Target: a maximum atomic spin moment of 0.720 μB (within 0.090 μB) among 11 films that contain nickel. Candidates are calculated one at a time with PBE using Quantum ESPRESSO 7.5. The table lists the density of states near the Fermi level of every candidate, taken from earlier calculations.

| candidate | crystal structure | film | DOS within 0.2 eV of the Fermi level (states/eV per atom) |
|---|---|---|---|
| Fe2Ni3(001) | Immm | 12.7 Å | 0.973 |
| Fe3Co2Ni(110) | P4/mmm | 8.1 Å | 0.708 |
| Ni3Pd2(001) | Immm | 13.5 Å | 1.734 |
| Fe4Ni(010) | Fmmm | 6.0 Å | 0.949 |
| MnInNi2(110) | Heusler | 4.3 Å | 0.669 |
| Fe3Ni2Pt(100) | Cmmm | 7.3 Å | 1.097 |
| NiPt2Mo(100) | – | 9 Å, Ni at the surface | 1.163 |
| Ni3Ir(11-20) | R-3m | 5.2 Å | 2.130 |
| Fe2Co2Ni(001) | C2/m | 5.5 Å | 1.407 |
| BeFeNi2(110) | P4/mmm | 7.2 Å | 0.776 |
| Fe2NiCu(110) | P4/mmm | 7.1 Å | 0.822 |

In earlier results for films that contain nickel, those whose density of states near the Fermi level is higher mostly have a smaller maximum atomic spin moment. The selection follows this rule, restricted to films that contain nickel.

Starting with Ni3Pd2(001), the calculated maximum atomic spin moment is 0.848 μB.

The next candidate, Ni3Ir(11-20), has a higher density of states near the Fermi level of 2.130 states/eV per atom and gives 0.737 μB.

With this result the crystal meets the target of 0.720 μB, after two runs in all.